At which share of In replaced by Al does the lattice parameter a of In3Se2S (single layer) reach 3.96 Å, within 0.01 Å? This section answers the question with PET-OMAD-S calculations in UPET 0.3.1. The runs can only be made at the following settings: 0, 33.3, 50, 83.3 and 100 %.

We start at 33.3 %. This gives 3.85 Å. That is too low. To find out which way to move, a second run at 83.3 % is needed. It gives 3.71 Å. Since the last step went the wrong way, the next run is at 0 %, on the other side. The result is 3.96 Å. Since this is close enough to 3.96 Å, the search is complete.